Which of the crystals of space group P-42m has the wanted Debye temperature

Among 10 crystals of space group P-42m, one with a Debye temperature of 320 K is wanted. Results within 20 K count as a match. The Debye temperature comes from PET-OMat-S calculations in UPET 0.3.1, done for one candidate after another.

The mean atomic mass is already known for every candidate. It is listed in the table below.

```
candidate,mean atomic mass (u)
Al4SbAs2P,51
Si2Ge5C,54
B4SbAs2P,43
ScAl2GaN4,28
YAl2GaN4,34
Y2ScGaN4,44
Zn3Al5Au4,93
Al2GaInSb4,91
In4SbAs2P,95
SrLiAl2InP4,43
```

Earlier results for crystals of space group P-42m show a trend. Those with a higher mean atomic mass mostly have a lower Debye temperature. We use this to guide the choice.

For the first run, I chose In4SbAs2P. Its calculated Debye temperature is 230 K.

This is too low. The next choice is Al2GaInSb4, which has a lower mean atomic mass of 91 u. Its result is 241 K.

This result is too low. So the next candidate should have a lower mean atomic mass. I chose Si2Ge5C, with a mean atomic mass of 54 u. It gives 419 K.

After three runs, no matching crystal was found. The search rule and the earlier results set the expected mean atomic mass between 54 u and 91 u. However, no untried candidate has a mean atomic mass in this interval. The nearest result belongs to Al2GaInSb4, with a value of 241 K.